I search for the biaxial strain in the (001) plane at which the mean nearest-neighbour distance of Ga2O3 (C2/m) comes to 1.879 Å, accepting a deviation of 0.001 Å. Each run is a PBEsol calculation in VASP. Only the following settings can be computed: 0, +1.2, +2.4 and +3.6 %.

My first calculation is at +1.2 %, and the result is 1.873 Å. So far the value is too low. From physics, stretching a crystal usually moves its atoms apart. I therefore continue with +3.6 %, and the result is 1.884 Å.

A linear estimate from the last two runs puts the target at about +2.5 %. I use the nearest setting, +2.4 %, and obtain 1.879 Å. With this I have met the target of 1.879 Å after three runs.